Which pressure gives W2Te3Se (P-3m1) the required lattice parameter c

We search for the pressure that brings the lattice parameter c of W2Te3Se (P-3m1) to 26.71 Å within 0.04 Å, using SevenNet-0+D3(BJ) in SevenNet. We can run calculations only at 0, 1, 2 and 4 GPa.

The search begins at 0 GPa, which gives 27.23 Å.

The current result is too high, and pressure usually shortens the lattice parameters. The search therefore tries 2 GPa next and obtains 26.71 Å. That result meets the tolerance, and the search ends after two runs.